The task is to find the pressure at which the lattice parameter c of Ta3AgW4 (Pm) reaches 10.4256 Å, within 0.0100 Å. We answer it with EAM calculations in LAMMPS 22 Jul 2025. Here the available settings are 0, 5, 10 and 15 GPa, and results exist for no others.

Starting at 0 GPa, the result is 10.6420 Å. As the value we have is too high, we use the fact that pressure usually shortens the lattice parameters to decide where to go next. This points to 5 GPa, for which the calculation gives 10.5679 Å. On a straight line through the last two points, the target lies at about 14.6 GPa. The closest setting we can use is 15 GPa, and there the result is 10.4292 Å. Since this lies within the tolerance of the target value, we stop here, having made three runs in total.